Using PBEsol in VASP, I look for the biaxial strain in the (001) plane at which GaIn3AsP3 (Pmm2) reaches a minimum direct gap of 0.399 eV, within 0.002 eV. The settings I can compute are limited to -2.4, -1.2, 0, +1.2 and +2.4 %.

My first run is at 0 %. It gives 0.382 eV. The value falls short of the target. With only one run I cannot tell which way to go, so I try +1.2 %, which gives 0.364 eV. A straight line through the last two runs reaches the target at about −1.1 %. The nearest available setting is −1.2 %, which gives 0.394 eV. That moved toward the target without reaching it. The next run is further on, at −2.4 %, and gives 0.398 eV. This result lies within the tolerance of the target, and I stop after four runs.